# Defect formation energy across point defects in crystals that contain oxygen: progress toward a match

The question for this part of the work was which of 9 point defects in crystals that contain oxygen reaches a defect formation energy of 1.724 eV, within 0.300 eV. We answered it with MACE-MPA-0 calculations in MACE 0.3.16, one candidate after another. For each of the candidates, the outward shift of the neighbours is available from previous calculations, as shown below.

| candidate | crystal structure | defect | mean outward shift of neighbours (Å) |
|---|---|---|---|
| Li6ZnO4 | P4_2/nmc | Zn-on-Li antisite (site 2 of 2), cell of 44 atoms | 0.0 |
| PbSb2O6 | P-31m | Sb vacancy, cell of 26 atoms | 0.2 |
| BiSbO4 | Cmmm | O vacancy (3-fold site), cell of 23 atoms | -0.1 |
| Ba2LaNbO6 | C2/m | Nb-on-La antisite, cell of 40 atoms | -0.3 |
| ScGaCu2O4 | P-3m1 | Sc vacancy, cell of 31 atoms | 0.2 |
| Zr4Al2CO | P-3m1 | Al vacancy, cell of 31 atoms | 0.0 |
| Zr2HfTiO8 | I-4 | O vacancy (3-fold site), cell of 23 atoms | 0.1 |
| LaYHf2O7 | Imma | O vacancy (site 3 of 4), cell of 43 atoms | 0.1 |
| MgZnO2 | Pmn2_1 | Mg vacancy, cell of 31 atoms | 0.3 |

The selection was guided by the trend seen earlier for point defects in crystals that contain oxygen, in which a larger outward shift of the neighbours mostly comes with a higher defect formation energy.

1. Our starting point was the O vacancy in Zr2HfTiO8, for which the calculation gave 5.406 eV.
2. Since the value lay above the target, the next candidate was the O vacancy in BiSbO4, which has a smaller outward shift of the neighbours of -0.1 Å, and its calculation returned 2.008 eV.

This is the crystal that was sought, so the search ended here after two runs.